# Which of the crystals that contain copper has the wanted effective electron mass

We search 9 crystals that contain copper for an effective electron mass of 0.766 mₑ, within 0.010 mₑ, calculating one candidate at a time with WC in GPAW 26.7.0. The geometries come from an earlier relaxation with r2SCAN. Earlier calculations give the minimum direct gap of each candidate:

| candidate | minimum direct gap (eV) |
|---|---|
| Y2CuAgO4 (P-6m2) | 2.342 |
| Al2CuAgO4 (P-6m2) | 1.954 |
| CuAgBi2O4 (P-6m2) | 1.253 |
| Sc2CuAgO4 (P-6m2) | 2.270 |
| CuBSeS (P-4) | 1.513 |
| InCu2BTe4 (I-4) | 0.633 |
| CuCNO (P6_3mc) | 1.528 |
| Ga2CuAgO4 (P-6m2) | 1.088 |
| Cu2GePbS4 (I-4) | 0.993 |

Among crystals that contain copper, a larger minimum direct gap has mostly gone with a larger effective electron mass in earlier results, and the search uses this. For InCu2BTe4, calculated first, the result is 0.067 mₑ. The result is below the target. We turn to Y2CuAgO4, whose minimum direct gap is larger at 2.342 eV, and obtain 0.772 mₑ. Its value matches the target of 0.766 mₑ within the tolerance, so this is the crystal the search looked for.